The strain normal to the plane of Hf2Ge (I4/mcm) was to be brought to 1.243 %, within 0.100 %, by choosing the biaxial strain in the (001) plane. Each run used PBE in GPAW 26.7.0. Runs were possible only at -2, -1, +1 and +2 %.

The search started at +2 %, which gave -1.298 %. The value so far was too low. Since a crystal that is stretched in a plane usually gets thinner across it, the next run used -1 %, which gave 0.592 %. From a straight line through the last two points, the target lay at about -2.0 %. A run at the nearest available setting, -2 %, returned 1.230 %. As this lay within the tolerance, the search stopped here, having used three runs.